Finding the biaxial strain in the (001) plane that gives LiCrO2 (C2/m) a chosen mean nearest-neighbour distance

Let's find the biaxial strain in the (001) plane at which the mean nearest-neighbour distance of LiCrO2 (C2/m) hits 1.9906 Å, within 0.0010 Å. We use VASP with PBEsol for each run. Keep in mind that runs are possible only at -1.5, -0.75, 0, +0.75 and +1.5 %, and at no other setting.

The first run is at +0.75 %, and it gives 2.0065 Å.
Here the physics tells us where to go: stretching a crystal usually moves its atoms apart. Our value is too high, so we step to 0 % and get 2.0020 Å.
The linear estimate from the last two runs is about -1.90 %. We take -1.5 %, the nearest setting we have, which gives 1.9909 Å.
That falls within the tolerance, so we are done.